To identify which of 16 films that contain gallium has a surface energy of 0.272 J/m² within 0.050 J/m², we compute the surface energy of individual candidates sequentially with SevenNet-l3i5 in SevenNet 0.13.0.

Previously calculated values of the mean nearest-neighbour distance are available for all candidates and are reported in the table that follows.

```
candidate         crystal structure    film  mean nearest-neighbour distance (Å)
GaInCu2O4(11-20)              P-3m1   4.7 Å                                1.879
Ga2PN(11-20)                   P3m1   5.3 Å                                2.006
GaNi2Bi(010)                 Pmc2_1  18.0 Å                                2.470
GaInAs2(11-20)                 P3m1  10.5 Å                                2.522
GaAs(10-10)                wurtzite  10.6 Å                                2.443
GaInO3(0001)                    R-3  14.3 Å                                2.009
Ga2O3(001)                     C2/m  22.6 Å                                1.876
Ca3Al2GaSb(100)                Imm2  10.8 Å                                2.876
GaInSbP(11-20)                  R3m   6.3 Å                                2.526
Ga2SbAs(11-20)                  R3m   6.4 Å                                2.508
Ga5InAs6(10-10)                P31m   6.1 Å                                2.463
Sc4AlGaN6(010)                 C2/m  13.8 Å                                2.115
Ga6As5P(010)                     Cm  12.1 Å                                2.422
AlGaCo2(110)                 P4/mmm   6.1 Å                                2.444
Ga2In3As5(100)                 Imm2   4.2 Å                                2.524
Ga4SbAs3(010)                    Cm  10.2 Å                                2.481
```

Earlier results for films that contain gallium show that those with a larger mean nearest-neighbour distance mostly have a lower surface energy. This tendency guides the choice of candidates. The initial candidate, GaInAs2(11-20), returns a surface energy of 0.406 J/m². With the result too high, Ga2In3As5(100) is selected for its larger mean nearest-neighbour distance (2.524 Å). Its calculated value is 0.392 J/m². The value lies above the target. The next candidate, GaInSbP(11-20), has a larger mean nearest-neighbour distance of 2.526 Å and gives 0.305 J/m². This identifies the crystal sought, and no further candidates need to be examined.